I am searching for the isotropic strain that brings the shortest interatomic distance of SiC (P6_3mc) to 1.884 Å, within 0.003 Å. Each run is a PBEsol calculation in the unnamed plane-wave code. My runs have to be done at one of 0, +0.75, +1.5, +2.25 and +3 %.

I started at +2.25 % and got 1.926 Å. The current value is too high, and stretching the lattice lengthens the bonds. That points me to +0.75 %, which came out at 1.898 Å. The last two runs, joined by a straight line, point to about 0.00 %. The closest I can take is 0 %, which gives 1.883 Å. Close enough to 1.884 Å. Search done.